At which pressure does the minimum direct gap of SnSiO4 (Pmma) come to 3.284 eV? The tolerance is 0.010 eV. To answer this, I ran r2SCAN calculations in VASP 6.6.1. The set of possible settings is 0, 1.5, 3, 4.5 and 6 GPa, and no others can be run.

At 0 GPa, the first run gives 3.058 eV. The first result, taken at the outermost setting, was under the target. The search can only move one way from there, so 3 GPa followed, giving 3.224 eV.

I drew a straight line through the last two results. It meets the target at about 4.1 GPa. The nearest setting is 4.5 GPa, which gives 3.288 eV. This value is close enough to 3.284 eV. No further runs are needed.